Calculations with MACE-MPA-0 in MACE are run on 13 crystals that contain nickel in turn. The aim is a maximum zone-centre phonon frequency without LO shift of 367.7 cm⁻¹. The tolerance is 7.0 cm⁻¹.

Each candidate's mean atomic mass is available before the search starts. The values are as follows.

```
candidate   structure  mean atomic mass (u)
Ni3Sn2Bi2          Cm                 118.8
Co4Ni            C2/m                  58.9
CaNi2Se4       spinel                  67.6
GaNi        CsCl type                  64.2
Mn3Ni4Pd         Cmmm                  63.3
MnNi5            Cmmm                  58.1
Ni2SiGe        P2_1/c                  54.5
ZnNi        CsCl type                  62.0
FeCo2NiB4          Pm                  34.5
Al5Ni          P4/mmm                  32.3
TiNi3Si3Ge         Pm                  47.6
GaNiCuPt        F-43m                  96.8
Al2NiAgRu        I4mm                  64.3
```

The choice of candidates is guided by earlier results for crystals that contain nickel. In these, the maximum zone-centre phonon frequency without LO shift is mostly lower when the mean atomic mass is higher.

The search begins with Mn3Ni4Pd, which gives a maximum zone-centre phonon frequency without LO shift of 261.2 cm⁻¹. The target is higher than this result. The next choice is FeCo2NiB4, whose mean atomic mass is lower, at 34.5 u. It gives 670.6 cm⁻¹. From the two latest results, a linear estimate puts the target at a mean atomic mass of 55.8 u. The next candidate is Ni2SiGe, whose mean atomic mass is 54.5 u. The calculation gives 364.1 cm⁻¹. This is the crystal the search was looking for. It was found after three runs.